The task is to find the strain along the line at right angles to a shortest lattice vector under uniaxial stress at which WMoO6 (single layer) has a band gap of 2.4 eV, give or take 0.1 eV. We use HSE06@PBE in GPAW and try one setting after another. The structures used here were not relaxed with the same method but had been relaxed beforehand with PBE. Only -2, -1, 0, +1 and +2 % are available as settings for the runs, and any answer must be chosen from among them.

We begin with a first run at 0 %, which gives 2.9 eV. So far the result is too high. With only one point we do not know which way the setting should move, so a second run at −1 % follows, giving 2.6 eV. If we draw a straight line through the two most recent results, it meets the target near −1.7 %. We therefore run at −2 %, the closest available setting, and get 2.4 eV. That result is close enough to the target, 2.4 eV, and the search ends after three runs.